The biaxial strain in the (001) plane at which ZrSiS (P4/nmm) reaches a given strain normal to the plane

At what biaxial strain in the (001) plane does the strain normal to the plane of ZrSiS (P4/nmm) come to 0.9 %, within 0.2 %? This is answered by calculations with PBE, carried out in VASP. Calculations exist at -2.4, -1.2, +1.2 and +2.4 %. Settings in between were not run.

Starting at +2.4 %, the calculation gives -1.4 %.

At this point the value is too low. The search continues on the side given by the fact that a crystal that is stretched in a plane usually gets thinner across it, which leads to -1.2 % and a result of 0.9 %. The result is within the tolerance, so the search stops here.